This entry records a search among 10 crystals that contain arsenic for a maximum zone-centre phonon frequency without LO shift of 352.37 cm⁻¹, within 7.00 cm⁻¹. I run MACE-MPA-0+D3(BJ) in MACE for one candidate at a time.

Below are the candidates with their known mean atomic mass.

| candidate | structure | mean atomic mass (u) |
|---|---|---|
| In7BAs2P6 | Pm | 71.89 |
| Al2GaSbAs2 | Imm2 | 65.88 |
| Al3Ga2Sb2As3 | Cm | 68.87 |
| As2Te2S | R3m | 87.42 |
| AlGa5As6 | Cm | 68.76 |
| AlGaInAs3 | P3m1 | 72.72 |
| AlIn2AsP2 | P3m1 | 65.58 |
| Al2InSbAs2 | Imm2 | 73.40 |
| Zn4Si3GeAs8 | P-4 | 63.61 |
| LaIn2AsO6 | P-3m1 | 53.95 |

I rely on a trend seen in earlier results for crystals that contain arsenic: those with a higher mean atomic mass mostly have a lower maximum zone-centre phonon frequency without LO shift.

1. I start with As2Te2S, which gives 238.83 cm⁻¹.
2. The value falls short, so the next candidate is Al2InSbAs2, with the lower mean atomic mass of 73.40 u. I get 344.68 cm⁻¹.
3. The last two results define a straight line that reaches the target at a mean atomic mass of about 72.38 u. Of the candidates not yet calculated, AlGaInAs3 (72.72 u) is closest, and its result is 349.49 cm⁻¹.

So this is the one, found after three runs.